This section shows how to search a set of 15 crystals with the rock-salt structure for a maximum zone-centre phonon frequency without LO shift of 469.26 cm⁻¹, within 30.00 cm⁻¹. The maximum zone-centre phonon frequency without LO shift of each candidate is calculated in turn with WC in GPAW 26.7.0. Before we begin, it is helpful to see the mean nearest-neighbour distance of each candidate. The values in the table come from earlier calculations.

```
candidate	mean nearest-neighbour distance (Å)
TiN	2.11
NaH	2.40
SiSn	2.79
InN	2.32
CoH	1.83
ZnO	2.13
LiH	2.01
NbN	2.19
TaC	2.22
SnAs	2.86
VH	1.96
PbS	2.95
HfC	2.31
LaS	2.91
NbP	2.52
```

To choose among the candidates, we can draw on earlier results for crystals with the rock-salt structure. In these, crystals with a larger mean nearest-neighbour distance mostly have a lower maximum zone-centre phonon frequency without LO shift.

To begin with, we calculate TaC and find a maximum zone-centre phonon frequency without LO shift of 555.40 cm⁻¹. This is too high, so we next choose a crystal with a larger mean nearest-neighbour distance: InN, whose mean nearest-neighbour distance is 2.32 Å. It gives 273.83 cm⁻¹. Because this is too low, the next run is for HfC, a crystal with a smaller mean nearest-neighbour distance (2.31 Å). It yields 450.51 cm⁻¹. With this result we have found the crystal we were looking for, and no further candidates need to be examined.